Here is a search problem. For WMoTe4 (P-6m2), at which strain along [1-100] under uniaxial stress does the density come to 8.29 g/cm³ within 0.01 g/cm³? The runs use rVV10 in the unnamed code. For this exercise, a calculation can be done at -1.6, -0.8, 0, +0.8 and +1.6 %, but not in between or beyond these values.

At 0 %, the first calculation gives 8.22 g/cm³. The current value is too low, and stretching a crystal usually lowers its density. Both together point to −0.8 % as the next setting. Running it gives 8.26 g/cm³. Drawing a straight line through the last two points, we expect the target near −1.40 %. We run the closest setting, −1.6 %, and get 8.29 g/cm³. The result falls within the tolerance, so the search is finished after three runs.